Searching crystals of the CsCl type for a wanted band gap

Let's search 9 crystals of the CsCl type for one whose band gap comes to 5.154 eV, within 0.100 eV, calculating one candidate at a time with HSE06@PBE in GPAW 26.7.0. For the structures, we used ones already relaxed with r2SCAN, a separate method from the one used here.

The table gives the mean atomic mass for all the candidates, known beforehand.

```
candidate,mean atomic mass (u)
KI,83.0
CsBr,106.4
KBr,59.5
RbI,106.2
CsCl,84.2
LiCl,21.2
RbBr,82.7
TlI,165.6
CsAu,164.9
```

Earlier results for crystals of the CsCl type show that those with a higher mean atomic mass mostly have a smaller band gap, so we use that to choose.

The first candidate is KI, and it gives 4.200 eV.

This undershoots. The search turns to KBr, whose mean atomic mass is lower at 59.5 u. The result is 5.112 eV.

So the search ends at KBr, with 5.112 eV, after two runs.